## Choice of share of Sn replaced by Si for a target lattice parameter a in YMn6Ge2Sn4 (P6/mmm)

The share of Sn replaced by Si at which the lattice parameter a of YMn6Ge2Sn4 (P6/mmm) equals 5.294 Å, to within 0.010 Å, is found by calculations in VASP with PBE. The calculations are restricted to the settings 0, 25, 50, 75 and 100 %.

Starting at 100 % gives 5.087 Å.
The first run used a setting at one end of the range, and its value was too low. Only settings on one side remain, so the next run uses 50 %. It gives 5.195 Å.
A straight line through the last two runs reaches the target at about 4 %. The nearest available setting is 0 %, which gives 5.345 Å.
Fitting a straight line to the last two runs gives roughly 17 %. The closest setting is 25 %, where the value is 5.297 Å.
This meets the target 5.294 Å within the tolerance. The search ends, having taken four runs.